You wanted to know at which thickness of a film with (11-20) faces CoRh (WC type) has a mean nearest-neighbour distance of 2.4806 Å, to within 0.0020 Å. I ran PBE in VASP 6.6.1 at several settings to find out. Only 5.3, 6.6, 8 and 9.3 Å are available as settings for these runs.

At 9.3 Å, the first result was 2.5013 Å. After the first result came back too high at an end of the range, the search could only go one way. 8 Å was next in line and returned 2.4848 Å. The step was in the right direction but too short, so the next run was at 6.6 Å, giving 2.4795 Å. With that, the target of 2.4806 Å is met within the tolerance, and the search is done.